### Screening point defects in crystals that contain zinc for a given gap between filled and empty levels

Which of 10 point defects in crystals that contain zinc has a gap between filled and empty levels of 0.6 eV, within 0.1 eV? Candidates are calculated one at a time with HSE06 in the unnamed plane-wave code.

Values of the change in volume per atom from earlier calculations are available for the candidates and are summarised below.

| candidate | crystal structure | defect | change in volume (%) |
|---|---|---|---|
| Zn2AlCuTe4 | I-42m | Pb-doped, cell of 40 atoms | 2.1 |
| ZnGaNO | Pca2_1 | As-doped, cell of 32 atoms | 4.7 |
| ZnCuAgSnTe4 | I-4 | In-doped, cell of 32 atoms | −0.3 |
| ZnCd6Se3S4 | R3m | As-doped, cell of 42 atoms | 0.6 |
| ZnGeN2 | Pna2_1 | Si-doped, cell of 32 atoms | 4.6 |
| Zn2BiSbO6 | R-3 | Se-doped, cell of 30 atoms | 8.4 |
| ZnO | wurtzite | 5.56% Te | 3.4 |
| ZnSnP2 | I-42d | 25% Br | 3.3 |
| ZnGeAs2 | I-42d | Nb-doped, cell of 40 atoms | 0.7 |
| ZnGeP2 | I-42d | Se-doped, cell of 32 atoms | 1.4 |

The choice was guided by earlier results for point defects in crystals that contain zinc, in which a larger change in volume per atom mostly comes with a larger gap between filled and empty levels.

ZnO with 5.56% Te is calculated first. Its gap between filled and empty levels is 1.3 eV. The value is above the target, and Se-doped ZnGeP2, with a smaller change in volume per atom of 1.4 %, is tried next. It gives 0.0 eV. A straight line through the last two results puts the target at a change in volume per atom of about 2.3 %. Of the candidates left, Pb-doped Zn2AlCuTe4 comes nearest, with 2.1 %, and it gives 0.4 eV. A straight line through the last two results puts the target at a change in volume per atom of about 2.5 %. Of the crystals left, ZnSnP2 with 25% Br comes nearest, at 3.3 %, and gives 0.6 eV. Since the result agrees with 0.6 eV, this crystal is the one that was looked for.